Among 8 crystals of space group Pmc2_1 that contain germanium, which one reaches a lattice parameter c of 5.491 Å, within 0.020 Å? Candidates are calculated one by one with PBE in SIESTA 5.4.2. The mean atomic mass is already known for every candidate, as listed below.

| candidate | mean atomic mass (u) |
|---|---|
| NiPdGe2 | 77.59 |
| CoAgSiGe | 66.88 |
| CoNiSiGe | 54.59 |
| Pt2SiGe | 122.72 |
| PtIrGe2 | 133.14 |
| NiPtGe2 | 99.76 |
| Ni2SiGe | 54.53 |
| IrRuGe2 | 109.64 |

To pick the next candidate, it helps that earlier results for crystals of space group Pmc2_1 that contain germanium show the lattice parameter c mostly rising with the mean atomic mass: a higher mean atomic mass tends to mean a larger lattice parameter c. For IrRuGe2, the first candidate, the calculation gives 5.997 Å. To bring the value down, Ni2SiGe is next, as its mean atomic mass is lower (54.53 u). The result is 5.320 Å. Drawing a straight line through the last two points, the target sits near a mean atomic mass of 68.45 u. The closest remaining candidate is CoAgSiGe at 66.88 u, which gives 5.396 Å. From a linear estimate, the target should be near a mean atomic mass of 82.32 u. Among the remaining crystals, NiPdGe2 (77.59 u) is closest and gives 5.644 Å. After four runs, I have to report no hit. The guiding rule, together with what the runs gave, puts the mean atomic mass of the wanted crystal between 66.88 u and 77.59 u, with 5.491 Å as the aim. No candidate left untried falls there. Nearest was CoAgSiGe, with 5.396 Å.